Target: a density of 2.262 g/cm³, within 0.005 g/cm³, for Na6LiAgS4 (C2/m). Setting varied: biaxial strain in the (010) plane. Method: PET-OMat-S in UPET. Only the settings -2, -1, 0, +1 and +2 % can be computed.

A first calculation at +2 % returns 2.188 g/cm³. The value so far is too low. Since stretching a crystal usually lowers its density, the next run uses 0 %, which gives 2.239 g/cm³. The linear estimate from the last two runs is about -0.9 %. The closest setting available is -1 %, which gives 2.264 g/cm³. This is within the tolerance, so the search ends.